Using MACE with MACE-MPA-0, runs at several settings were made to find the biaxial strain in the (10-10) plane at which the mean nearest-neighbour distance of MgCdS2 (R3m) is 2.4708 Å, within 0.0020 Å. Only the settings -3, -1.5, 0, +1.5 and +3 % were available for the runs.

A first run was made at +1.5 % and gave 2.5088 Å. It is known that stretching a crystal usually moves its atoms apart. As the current value was too high, this pointed towards -1.5 %, and that run returned 2.4824 Å. The last two runs give a straight line that meets the target at roughly -2.8 %, and the run at the closest available setting, -3 %, gives 2.4710 Å. This meets the target of 2.4708 Å within the tolerance, which brought the search to an end.